We want to find the isotropic strain at which CdIn2Te4 (I-4) has a shortest interatomic distance of 2.795 Å, to within 0.002 Å. The calculations use PBEsol in the unnamed code. Keep in mind that the runs are limited to -3, -2.25, -1.5, -0.75 and 0 %.

We start at 0 % and get 2.803 Å. The current value is too high. From physics, stretching the lattice lengthens the bonds, so the search moves on to −1.5 %. The result is 2.783 Å.

From a linear estimate, the target should lie near −0.60 %. The closest setting available is −0.75 %, giving 2.794 Å. That is within the tolerance, so the search ends here after three runs.